Calculations with r2SCAN in VASP serve to find the pressure at which the melting point of AgCl (rock salt) equals 627 K within 3 K. A machine-learned potential gave a first melting point, which was then corrected to r2SCAN. Runs could be performed at 0, 0.5, 1, 1.5 and 2 GPa and at no other settings.

The search starts at 0 GPa, which gives 482 K.

The value from the first run, made at an extreme setting, lies below the target. With the search thus confined to one side, 1 GPa follows and gives 629 K. The search thus ends after two runs, the target of 627 K being met within the tolerance.